## Locating a specified maximum zone-centre phonon frequency without LO shift among crystals that contain gallium

For 13 crystals that contain gallium, the maximum zone-centre phonon frequency without LO shift is calculated with MACE-MPA-0 in MACE, candidate by candidate, until one reaches 574 cm⁻¹ within 20 cm⁻¹. Earlier calculations give the bulk modulus of each candidate, listed below.

| candidate | structure | bulk modulus (GPa) |
|---|---|---|
| GaIn2AsN2 | Imm2 | 90.9 |
| MgGa2P2 | R-3m | 71.3 |
| AlGaInP3 | Imm2 | 82.8 |
| ScAlGa2O6 | P-6m2 | 170.5 |
| GaInAg2O4 | P-6m2 | 111.5 |
| MgAlGa3CdSe8 | R3m | 60.3 |
| SrZrGa2Ag2 | Imm2 | 64.3 |
| Al3Ga4As7 | Cm | 72.9 |
| GaCuO2 | P6_3/mmc | 131.0 |
| ScNbGa2Sb2 | Amm2 | 91.4 |
| Al2Ga3AsP4 | Cm | 85.3 |
| GaAg2BiO4 | P-3m1 | 96.4 |
| BaMgGa | P4/nmm | 24.1 |

Among crystals that contain gallium, a higher bulk modulus mostly goes with a higher maximum zone-centre phonon frequency without LO shift, according to earlier results. This guides the choice of candidates.

First calculated is AlGaInP3. Its maximum zone-centre phonon frequency without LO shift comes out as 411 cm⁻¹. Too low. The next candidate, GaInAg2O4, has a higher bulk modulus of 111.5 GPa and gives 595 cm⁻¹. The linear estimate from the last two results is a bulk modulus of about 108.2 GPa. The closest remaining candidate is GaAg2BiO4, with 96.4 GPa. It gives 565 cm⁻¹. This crystal is the one that was looked for, and the search ends after three runs.